We search for the biaxial strain in the (0001) plane that brings the mean nearest-neighbour distance of PtMo (WC type) to 2.762 Å, with a tolerance of 0.003 Å. Each run uses PBEsol in SIESTA 5.4.2. The calculations can be set up for the following settings and no others: -3, -2, -1 and 0 %.

The first run, at -3 %, gives 2.695 Å. So far the result is too low. We know that stretching a crystal usually moves its atoms apart. This points to -2 % as the next setting, which gives 2.723 Å. A straight line through the last two runs reaches the target at about -0.6 %. The nearest available setting is -1 %, which gives 2.751 Å. The step helped but was too small. At 0 % the result is 2.761 Å. The value is close enough to the target, so the search ends after four runs.

The table gives each of these runs in the order in which they were carried out.

```
strain (%)	mean nearest-neighbour distance (Å)
-3	2.695
-2	2.723
-1	2.751
0	2.761
```